### The share of Mo replaced by W that gives NbMo2 (CdI2 type) a chosen density

The density of NbMo2 (CdI2 type) should come to 16.1 g/cm³, within 0.3 g/cm³. The share of Mo replaced by W that achieves this is sought with LDA in VASP. At 0, 25, 50, 75 and 100 % a run is possible, and at no other setting.

Starting at 75 % yields 14.5 g/cm³.

Below target. A second run at 100 % is needed to see the direction, and it gives 16.0 g/cm³.

That is within the tolerance of the target, so the search ends.